### Finding the pressure at which AlGaIn2O6 (R3) reaches a target minimum direct gap

To locate the pressure at which AlGaIn2O6 (R3) attains a minimum direct gap of 2.22 eV within 0.02 eV, we performed PBEsol calculations in ABINIT at several settings. Runs are available at 0, 3, 6, 9 and 12 GPa and at no other setting.

Starting at 0 GPa, we obtain 2.13 eV. The extreme setting used in the first run produced a value that was too low, which leaves only one side of the range open. The run with 6 GPa follows and gives 2.31 eV. From a straight line through the last two points, the target should lie at about 3.0 GPa. The closest setting that can be used is 3 GPa, which yields 2.23 eV. The search thus ends at 3 GPa, where the value of 2.23 eV agrees with the target within the tolerance. It took three runs.

The runs described above are listed in the table below in the order in which they were carried out.

```
pressure (GPa),minimum direct gap (eV)
0,2.13
6,2.31
3,2.23
```